Finding a crystal with a set formation energy among crystals that contain zirconium

The question for this entry: which of 11 crystals that contain zirconium has a formation energy of -0.72 eV/atom, within 0.10 eV/atom? We calculate the formation energy with PBEsol in SIESTA 5.4.2, one candidate at a time. The table below lists the mean nearest-neighbour distance of each candidate, taken from earlier calculations.

| candidate | mean nearest-neighbour distance (Å) |
|---|---|
| ScZr3HfAlN2 (P3m1) | 2.46 |
| Zr3Se (P6_322) | 2.58 |
| Ba2ZrPbO6 (Fm-3m) | 2.26 |
| Zr3TiO8 (C222) | 2.01 |
| ZrWC2 (R-3m) | 2.22 |
| ZrTi2MoS8 (C2/m) | 2.43 |
| KZr2AlO6 (Amm2) | 1.97 |
| ZrHf2SnO8 (Pm) | 2.06 |
| Zr3HfS8 (Cmmm) | 2.62 |
| ZrHf (WC type) | 3.13 |
| ZrSi (rock salt) | 2.67 |

To pick candidates we lean on earlier results for crystals that contain zirconium: those with a larger mean nearest-neighbour distance mostly have a higher formation energy.

We start with Ba2ZrPbO6, which gives -2.68 eV/atom. Below target, so we go to ZrSi, whose mean nearest-neighbour distance is larger at 2.67 Å. Result: -0.77 eV/atom. That is within the tolerance, so this is the crystal we were looking for.